Selecting one of the crystals that contain tin by its Young's modulus

This section describes how I searched 9 crystals that contain tin for a Young's modulus of 277 GPa (within 8 GPa), computing the Young's modulus for each candidate in turn with PBEsol in the unnamed plane-wave code. The mean nearest-neighbour distance of each candidate is known from earlier calculations and is listed below.

```
candidate  structure  mean nearest-neighbour distance (Å)
ZrNbSn2O6        R3m                               2.0793
Zn2SnO4         Pbam                               1.9509
HfSiSn2O8       Cmmm                               1.9160
Ge2Sn3C         P3m1                               2.4192
ThSn2O6        P-31m                               2.1037
Si9Ge2Sn          Cm                               2.3731
CoAuSn8         C222                               2.6858
SiGeSn2O8       Cmmm                               1.8639
La3SnO         Pm-3m                               2.7017
```

I picked the next candidate using a trend seen in earlier results for crystals that contain tin, where those with a larger mean nearest-neighbour distance mostly have a lower Young's modulus.

1. The Young's modulus of Zn2SnO4, the first candidate, is 161 GPa.
2. To raise the result, I turned to SiGeSn2O8, which has a smaller mean nearest-neighbour distance of 1.8639 Å. Its result is 298 GPa.
3. The last two results, joined by a straight line, point to a mean nearest-neighbour distance of about 1.8772 Å. Among those left, HfSiSn2O8 is closest, at 1.9160 Å. It yields 282 GPa.

With this result, the crystal meets the target value 277 GPa, and no further candidates were needed.